The task is to find, among 12 crystals that contain oxygen, a crystal with a volume per atom of 10.63 Å³ give or take 0.20 Å³. We work through the candidates one by one, using PBE+U in VASP. The mean atomic mass of the candidates is already available and is listed here.

```
candidate             mean atomic mass (u)
Tb2MnZn2O7 (P-42_1m)                    51
Al7CoBi4O18 (P2)                        46
KMn3Cr4O12 (Im-3)                       30
SrCa3Mn4O12 (Pm)                        31
Ba3MnIrO6 (R-3c)                        69
VAg4OsO6 (C2)                           64
KBa2Co3O6 (Fmm2)                        49
La3FeWO9 (P6_3)                         57
FeAg2GeO4 (Pc)                          51
BaVGe2O7 (Cmcm)                         41
CaLaCrO4 (Cmcm)                         42
LuNiO3 (Pnma)                           56
```

For crystals that contain oxygen, earlier results point to a simple trend: the mean atomic mass and the volume per atom tend to rise together, so a higher mean atomic mass mostly means a larger volume per atom. That trend guides our choice. Our first calculation is for Tb2MnZn2O7, with a result of 13.14 Å³. We are too high, which points to a crystal with a lower mean atomic mass. With 41 u, BaVGe2O7 fits, and it gives 15.11 Å³. The result for BaVGe2O7 moved away from the target, against the rule of thumb, so mean atomic mass is not all that matters. The search goes on. We are too high, which points to a crystal with a lower mean atomic mass. With 30 u, KMn3Cr4O12 fits, and it gives 10.44 Å³. This crystal matches the target of 10.63 Å³, so the search ends after three runs.